The exercise asked at which biaxial strain in the (0001) plane the volume per atom of SiC (wurtzite) reached 10.363 Å³, within 0.020 Å³. Calculations with Vashishta in LAMMPS were used to answer it. Only -1.5, -0.75, 0, +0.75 and +1.5 % were open to calculation, so the answer had to be chosen from among these values.

Starting at 0 %, we found 10.172 Å³. At this stage the value was too low. It is known that stretching a crystal usually gives it more volume. The search therefore continued with +0.75 %, and the result was 10.263 Å³. From the last two runs, a linear estimate put the target at about +1.57 %. The nearest setting we could use was +1.5 %. It gave 10.352 Å³. With the result inside the tolerance around the target of 10.363 Å³, the search finished after three runs.